Tuning the band gap of YScInN3 (C2/m) by pressure

The question considered here is the pressure at which YScInN3 (C2/m) attains a band gap of 1.023 eV, with a tolerance of 0.005 eV. Calculations with LDA, carried out in GPAW, are used to answer it. The geometries were not optimized with the present method. They had been relaxed with r2SCAN in advance. Calculations are available only at 0, 4, 8, 12 and 16 GPa.

Initially, a run is made at 0 GPa. It returns 1.044 eV.

A value that is too high at the very edge of the range leaves only one direction open. Accordingly, 4 GPa is tried next, with a result of 1.022 eV.

The result meets the target of 1.023 eV within the tolerance, so the search stops after two runs.

By interpolation between the runs, the exact target of 1.023 eV would correspond to about 3.82 GPa.